Which of 11 films with (001) faces has a net spin moment per atom of 0.749 μB, within 0.050 μB? To answer this, the net spin moment per atom is calculated for one candidate at a time with r2SCAN in the unnamed plane-wave code.

The table below gives the mean nearest-neighbour distance of each candidate, taken from earlier calculations.

```
candidate,crystal structure,film,mean nearest-neighbour distance (Å)
ZrTiAg(001),–,"12 Å, Ti at the surface",2.90
Sr2VO4(001),I4/mmm,18.8 Å,2.11
Sr2FeO3(001),Immm,12.4 Å,2.17
Ba2CuP2O8(001),C2/m,6.6 Å,1.73
Ni(001),fcc,5.3 Å,2.42
SrCoGe2O6(001),C2/c,7.9 Å,1.83
Mg4VO5(001),I4/m,4.2 Å,2.08
FeCo4Ni4(001),I4/mmm,6.9 Å,2.43
Fe2Ag3(001),–,"10 Å, Fe at the surface",2.78
FeNi(001),Pmma,8.6 Å,2.43
Al3Fe4(001),–,"10 Å, Al at the surface",2.47
```

Earlier results for films with (001) faces show that those with a larger mean nearest-neighbour distance mostly have a larger net spin moment per atom. This trend, which holds for films with (001) faces, guides the choice of candidates. The first calculation, for FeCo4Ni4(001), yields 1.494 μB. This is too high, so the next candidate has a smaller mean nearest-neighbour distance: Sr2VO4(001), with 2.11 Å. It gives 0.142 μB. Joining the last two results by a straight line gives a mean nearest-neighbour distance of about 2.25 Å for the target. Sr2FeO3(001), with 2.17 Å, is the closest of those remaining and gives 0.661 μB. That falls short, so the next candidate is Ni(001), with a larger mean nearest-neighbour distance of 2.42 Å. The calculation gives 0.758 μB. The search therefore ends here, after four runs, with this crystal as the answer.